# Finding the share of Se replaced by S that gives Ga2TeSe2 (I4_1md) a chosen longitudinal speed of sound

We look for the share of Se replaced by S that brings the longitudinal speed of sound of Ga2TeSe2 (I4_1md) to 3.80 km/s within 0.03 km/s, calculating with PET-MAD-S 1.6 in UPET 0.3.1. Calculations are available only at the following settings: 0, 25, 50, 75 and 100 %.

Starting at 25 %, the result is 3.35 km/s.
The value lies below the target, and a single point does not tell the direction, so we try 50 % next and obtain 3.53 km/s.
The direction was right and the step too short, so 75 % is tried next and yields 3.60 km/s.
The value moved toward the target but did not reach it. Going further, to 100 %, gives 3.82 km/s.
That is within the tolerance, and no further run is needed.
Interpolation between the calculated points suggests that 3.80 km/s is met exactly at about 97.7 %.